## Searching crystals that contain selenium for a given minimum direct gap

A minimum direct gap of 1.3 eV, to within 0.1 eV, is wanted from among 14 crystals that contain selenium. The minimum direct gap is worked out in GPAW 26.7.0 with r2SCAN, one crystal at a time. Geometries come from an earlier relaxation with PBE.

Known in advance for every candidate is its mean atomic mass, given here.

| candidate | mean atomic mass (u) |
|---|---|
| Li8SeS3 (Pm-3m) | 19 |
| SnPbTeSe (R3m) | 133 |
| Y2Se2S (P-6m2) | 74 |
| Cd6TeSe4S (P3m1) | 96 |
| AgBiSe2 (R-3m) | 119 |
| ZnHgSe2 (P3m1) | 106 |
| Sc2GeTe2Se2 (Imm2) | 82 |
| BaHg2SnSe4 (I222) | 122 |
| Zn2SeS (P-4m2) | 60 |
| LaAgSeO (P3m1) | 85 |
| Zn4TeSe3 (Cm) | 78 |
| CdPbTeSe (P3m1) | 132 |
| BaAg2SnSe4 (I222) | 98 |
| MgCd2Te2Se (P3m1) | 97 |

Among crystals that contain selenium, a higher mean atomic mass has mostly gone with a smaller minimum direct gap in earlier results. The search uses this as a guide, within crystals that contain selenium.

1. The search starts with BaHg2SnSe4, whose minimum direct gap comes out at 0.3 eV.
2. Since the value is too low, LaAgSeO is chosen for its lower mean atomic mass of 85 u. Its result is 0.3 eV.
3. The result falls short. Choosing a lower mean atomic mass leads to Zn2SeS (60 u), which gives 2.0 eV.
4. On a linear estimate the target needs a mean atomic mass of about 70 u. Among the remaining candidates, Y2Se2S is closest at 74 u. Its result is 2.0 eV.
5. That is too high, so next comes a crystal with a higher mean atomic mass: Sc2GeTe2Se2, at 82 u. It gives 0.7 eV.
6. A straight line through the last two results puts the target at a mean atomic mass of about 78 u. Of those left, Zn4TeSe3 comes nearest (78 u) and gives 1.3 eV.

Having found the crystal that meets the target, the search stops after six runs.